The task is to find the strain along [0001] under uniaxial stress at which the volume per atom of Ge5Sn3 (P3m1) reaches 27.933 Å³, within 0.030 Å³. We answer this with PBE calculations in GPAW. The available settings are -3.6, -2.4, -1.2 and 0 %. Nothing in between can be computed.

The first run, at 0 %, gives 28.381 Å³. It helps to remember that stretching a crystal usually gives it more volume. Our value is too high, so -1.2 % is the next setting on the right side, and it gives 28.163 Å³. A linear estimate from the last two runs points to about -2.5 %. We take -2.4 %, the closest available setting, and get 27.939 Å³. This value is close enough to the target, and we stop after three runs.